## Search over biaxial strain in the (001) plane for a given density in ZnPt (P4/mmm)

This section looks for the biaxial strain in the (001) plane at which the density of ZnPt (P4/mmm) is 14.99 g/cm³, within 0.02 g/cm³. All runs use PET-OMat-S in UPET 0.3.1. The accessible settings are limited to -2, -1, 0, +1 and +2 %, and no intermediate values can be run.

At 0 %, the first run gives 14.79 g/cm³. Because stretching a crystal usually lowers its density, a value that is too low indicates which side to search next. The choice is -2 %, giving 14.98 g/cm³. This meets the target of 14.99 g/cm³ within the tolerance, and no further runs are needed after two runs.